Share of Si replaced by Sn needed for a given lattice parameter a in WSi2 (P6_222)

This entry records a search for the share of Si replaced by Sn at which WSi2 (P6_222) attains a lattice parameter a of 4.636 Å to within 0.005 Å, using MACE-MPA-0 in MACE. For this question the available runs cover 0, 2.78, 5.56 and 16.67 % only.

The search begins at 16.67 %, where the result is 4.714 Å. Too high at the extreme setting, so the next run moves inward. At 2.78 % the result is 4.624 Å.

By a linear estimate from the last two runs, the target should lie near 4.6 %. Using the closest available setting, 5.56 %, gives 4.638 Å. This meets the target: at 5.56 % the value is 4.638 Å, found after three runs.